GeSn3O8 (Pmmm): setting the strain normal to the plane by means of biaxial strain in the (010) plane

Calculations with rigid-ion Morse in LAMMPS are carried out at several settings of biaxial strain in the (010) plane in order to determine where the strain normal to the plane of GeSn3O8 (Pmmm) reaches 0.53 %, within 0.05 %. Runs can be carried out at -1, -0.5, +0.5 and +1 % only.

A first calculation is carried out at +1 %. It gives -0.52 %. The present value is too low. As a crystal that is stretched in a plane usually gets thinner across it, the appropriate next setting is +0.5 %. The calculation at this setting gives -0.26 %.

From the last two points, a linear estimate puts the target at roughly -1.02 %. Using -1 %, the nearest available setting, the calculation gives 0.55 %. As this lies within the tolerance, the search terminates here.